The question is at which biaxial strain in the (001) plane the density of W2MoSi6 (C2/m) reaches 8.745 g/cm³, within 0.030 g/cm³. I answered it with PBE calculations in VASP 6.6.1. At the moment the only settings I can compute are -4.5, -3, -1.5 and 0 %.

Starting at 0 %, I got 8.547 g/cm³.

Right now the value is too low. Since stretching a crystal usually lowers its density, I moved to -1.5 %. The value there is 8.745 g/cm³.

That is close enough to the target of 8.745 g/cm³, and I stopped there.